Problem: determine the biaxial strain in the (001) plane that gives ZrTi3O8 (Pm) a volume per atom of 17.14 Å³ ± 0.02 Å³. Method: PBEsol, as run in GPAW. The setting can take only the values -2.4, -1.6, -0.8 and 0 %, and each run uses one of these.

We begin at -0.8 %, which yields 17.40 Å³. So far the value is too high. It is known that stretching a crystal usually gives it more volume. The search therefore moves to -1.6 %, with the result 17.28 Å³. A straight line through the last two points puts the target near -2.53 %. We run at -2.4 %, the nearest available setting, and obtain 17.14 Å³. This meets the target of 17.14 Å³ within the tolerance. The search is complete.